Calculations with PBE in the unnamed code seek the pressure at which the shortest interatomic distance of InP (zinc blende) equals 2.496 Å, within 0.007 Å. Runs can be made at -2, -1, 0, 0.3, 0.7, 1.5, 3, 5, 7.5 and 10 GPa only.

The first run is made at 0 GPa. The result is 2.580 Å.

So far the value was too high. The search moved to 0.7 GPa because pressure usually brings the atoms closer together. This run gave 2.571 Å.

A straight line through the last two runs reaches the target at about 6.53 GPa. The nearest available setting is 7.5 GPa. It gives 2.496 Å.

This is close enough to the target. The search took three runs in all.